We calculate the volume per atom of 10 crystals that contain tantalum with optB88-vdW in CP2K, one candidate at a time, until one comes within 0.500 Å³ of 18.602 Å³.

The table below lists the mean atomic mass of each candidate, which is already known.

```
candidate  structure  mean atomic mass (u)
TaNb2P3         Amm2                  76.6
TiTaC2          R-3m                  63.2
TaNb2N3         Immm                  68.1
Ta2NbGe6        C222                  99.0
LiTaTe2     P6_3/mmc                 110.8
HfTaC2          R-3m                  95.9
TaMoTe3S        P3m1                 115.3
Ta2NbMoC4        R3m                  74.8
TaS2        P6_3/mmc                  81.7
ZrTaC2          R-3m                  74.0
```

Previous results for crystals that contain tantalum show volume per atom mostly increasing with mean atomic mass, so the candidates are chosen with that in mind.

To begin, we calculate TiTaC2 and obtain 10.654 Å³.

The result is below the target. Next is TaMoTe3S, whose mean atomic mass is higher at 115.3 u, and it comes out at 25.592 Å³.

The last two results, joined by a straight line, point to a mean atomic mass near 90.9 u. Running HfTaC2, whose mean atomic mass of 95.9 u is the nearest among those left, gives 11.678 Å³.

A straight line through the last two results puts the target at a mean atomic mass of about 105.6 u. Of the candidates left, LiTaTe2 comes nearest with 110.8 u, and it gives 23.200 Å³.

From the last two results, a linear estimate gives a mean atomic mass of about 104.9 u. Ta2NbGe6, at 99.0 u, is the closest remaining candidate, and the calculation gives 16.872 Å³.

Summary of the search: the results so far, together with the rule that steered it, place the wanted mean atomic mass between 99.0 u and 110.8 u. None of the candidates left untried falls within those bounds, so the search ends with no match. The closest value came from Ta2NbGe6, at 16.872 Å³.